Task: find the pressure at which RbGeI3 (cubic perovskite) has a mean nearest-neighbour distance of 3.246 Å ± 0.005 Å, using PBE in ABINIT 10.8.3. Runs can be done only at 0, 0.5, 1, 1.5 and 2 GPa.

Starting point: 0.5 GPa, giving 3.215 Å.

So far the result is too low, and pressure usually brings the atoms closer together. The search therefore moves to 0 GPa and obtains 3.243 Å. At 0 GPa the result, 3.243 Å, is close enough to 3.246 Å. The search took two runs.